At which strain along [0001] under uniaxial stress the birefringence of LaLuO3 (P3m1) reaches -0.029, within 0.001, is determined below by a series of PBEsol calculations in VASP. The available runs are restricted to the settings -1, 0, +1 and +2 %.

At 0 %, the first run yields -0.034.
As the value is too low and its dependence on the setting is not yet known, the next run is placed at +1 %. It gives -0.038.
From the last two runs, a linear estimate puts the target at approximately -1.3 %. The next run is therefore at -1 %, the nearest setting available, and gives -0.029.
With this result the target of -0.029 is met within the tolerance, and the search ends.